The target is a band gap of 0.859 eV, within 0.090 eV, among 11 crystals of four elements. We evaluate the candidates singly with PBEsol in the unnamed code.

The following table collects the formation energy of the candidates, taken from earlier calculations.

```
candidate   structure  formation energy (eV/atom)
CrMoC2S2         P2/m                      0.4553
NbPb2BiO6      P4/mmm                     -1.4811
Ba3ZrSn2O9     P4/mmm                     -2.6701
SrTaNO2        I4/mcm                     -2.4599
BaSrCd4P4        C2/m                     -0.6181
KCrSbO3          Imm2                     -1.2061
Sr2ScBiO6         R-3                     -2.5160
MgZnGe2As4        I-4                     -0.1674
Al6Sb3AsP2       P31m                     -0.2561
ZrTi2WSi8        Amm2                     -0.5191
LuAl2GaO6          R3                     -2.8508
```

The search draws on earlier results for crystals of four elements, in which the band gap is mostly smaller where the formation energy is higher.

The search starts with LuAl2GaO6 and yields 4.153 eV. The result exceeds the target. We therefore pick MgZnGe2As4, whose formation energy is higher at -0.1674 eV/atom, and obtain 0.312 eV. A linear estimate from the last two results suggests a formation energy of about -0.5495 eV/atom. Among those left, ZrTi2WSi8 is nearest, at -0.5191 eV/atom. Its result is 0.000 eV. The result for ZrTi2WSi8 moves away from the target, against the rule of thumb, so the formation energy is not all that counts. The search goes on. Since the value lies below the target, we choose a lower formation energy and calculate KCrSbO3 (-1.2061 eV/atom), which gives 0.000 eV. The value falls short, so we move to SrTaNO2, with a lower formation energy of -2.4599 eV/atom. It returns 0.824 eV. With this result the search finds its crystal and stops after five runs.